## The volume per atom of Mg2Si (antifluorite) as a function of strain along [111] under uniaxial stress

The search concerns Mg2Si (antifluorite) and asks which strain along [111] under uniaxial stress brings its volume per atom to 21.346 Å³, within 0.030 Å³. The answer is obtained from PET-OMat-S calculations in UPET 0.3.1. Calculations are available only at -2.4, -1.2, 0, +1.2 and +2.4 %.

The first run, at 0 %, gives 21.504 Å³. The value obtained so far is too high. Since stretching a crystal usually gives it more volume, the next setting is -2.4 %, which gives 21.183 Å³.

The last two results, joined by a straight line, point to about -1.2 %. The nearest available setting is used, at -1.2 %, and gives 21.349 Å³. The value is thus close enough to the target of 21.346 Å³, and the search concludes.